Which of the 12 sheets that contain hafnium reaches a work function of 4.84 eV, within 0.03 eV? To answer this, PBEsol calculations in GPAW are run for one candidate at a time.

The table below lists the mean nearest-neighbour distance for each candidate, taken from earlier calculations.

```
candidate	mean nearest-neighbour distance (Å)
Hf3SnSe8	2.6690
Hf2TiSe6	2.5851
Hf3Te3SeS2	2.6472
HfSn2Te4SeS	2.7296
HfMo2S6	2.4344
ZrHfTeSe3	2.6897
Hf2TeSeS2	2.6021
HfTiSe4	2.5736
HfVTe4	2.7451
ZrHfTe2S2	2.6479
HfTeSe	2.7226
Hf2VSnS8	2.4554
```

Earlier results for sheets that contain hafnium show that those with a larger mean nearest-neighbour distance mostly have a smaller work function, and this guides the choice.

The first candidate is Hf2VSnS8, with a work function of 5.92 eV.

The value lies above the target, so the search turns to a larger mean nearest-neighbour distance and takes HfVTe4, at 2.7451 Å. This gives 4.83 eV.

This crystal is the one the search was looking for, found after two runs.